## Finding the share of Si replaced by Sn that gives Si3N4 (P6_3/m) the wanted band gap

The question here is at which share of Si replaced by Sn the band gap of Si3N4 (P6_3/m) reaches 1.66 eV, within 0.20 eV. Calculations with MS2 in VASP are used to answer it. The available settings are limited to 0, 16.7, 50, 83.3 and 100 %, and no runs are possible between or beyond them.

The search begins at 100 %. The result is 0.30 eV. The starting setting sat at the edge of what is available, and the value it produced is too low. That leaves only settings on one side. Running 50 % next gives 1.60 eV. The value falls within the tolerance of the target, which completes the search in two runs.